This search looks for the biaxial strain in the (0001) plane giving WMoN2 (P-3m1) a volume per atom of 9.880 Å³, with a tolerance of 0.030 Å³. Each run is a PBE calculation in VASP 6.6.1. Runs can only be done at -2, -1, 0, +1 and +2 %. Nothing in between is available.

A first calculation at 0 % comes out at 10.166 Å³.

Current result too high. Physically, stretching a crystal usually gives it more volume. That points towards -1 %, which returns 10.025 Å³.

By a linear estimate the target sits at about -2.0 %, so the next run is at the nearest available setting, -2 %. Result: 9.881 Å³.

This meets the target of 9.880 Å³ to within the tolerance, and the search ends.